# On the share of Ge replaced by Si required for a specified Young's modulus in Ge2CSO (Cc)

The aim is to determine the share of Ge replaced by Si at which the Young's modulus of Ge2CSO (Cc) reaches 95.49 GPa to within 1.00 GPa. The question is addressed through calculations with MACE-MPA-0 in MACE 0.3.16. Runs were possible at 25, 50, 75 and 100 % only, and the discussion below is confined to these settings.

At 25 %, the initial calculation yields a value of 75.60 GPa. With the initial run placed at the end of the range and its result lying below the target, every remaining candidate setting lies on a single side. Of these, 75 % is taken next, and it gives 83.90 GPa. Proceeding in the same direction, as the last step was insufficient, the next run at 100 % yields 95.94 GPa. The result agrees with the target of 95.49 GPa to within the tolerance, so no further runs are required. Between the runs, interpolation gives about 99.1 % as the setting at which the value would be exactly 95.49 GPa.